This entry searches 9 crystals of space group R3m that contain selenium for a minimum direct gap of 3.174 eV, within 0.100 eV. Each candidate is calculated in turn with r2SCAN0 in VASP. Structures were relaxed beforehand with PBEsol.

Each candidate is listed below with its mean atomic mass, which is already known.

| candidate | mean atomic mass (u) |
|---|---|
| MgPbTeSe | 109.5 |
| MgHgTeSe | 107.9 |
| Zn5SeS4 | 53.4 |
| SnPb4Te4Se | 153.7 |
| Hg5SeS4 | 121.0 |
| TaCu3Te3Se | 104.2 |
| CdHg4Se5 | 131.0 |
| CdHgTeSe | 129.9 |
| Mg5SeS4 | 32.9 |

For crystals of space group R3m that contain selenium, the minimum direct gap mostly falls as the mean atomic mass rises. Earlier results show this. The choice of the next candidate follows it.

The first run is for Zn5SeS4. Its minimum direct gap is 3.848 eV. Above the target. The search turns to TaCu3Te3Se, whose mean atomic mass is 104.2 u, a higher value. Its result is 3.186 eV. This crystal is the match. The search took two runs.